Calculations with GFN1-xTB in tblite are used to determine the strain along [0001] under uniaxial stress at which the transverse strain of Ge3Sn (R3m) comes to 0.30 %, within a tolerance of 0.06 %. In answering it, we can draw only on calculations at -2, -1, +1 and +2 %, the settings at which runs are possible.

Starting at +2 %, we obtain -0.61 %.

The result up to this point is too low. It is known that a crystal that is stretched in one direction usually shrinks across it, so the setting has to be shifted accordingly, and with -1 % the calculation gives 0.30 %.

That is within the tolerance around the target of 0.30 %, which brings the search to an end.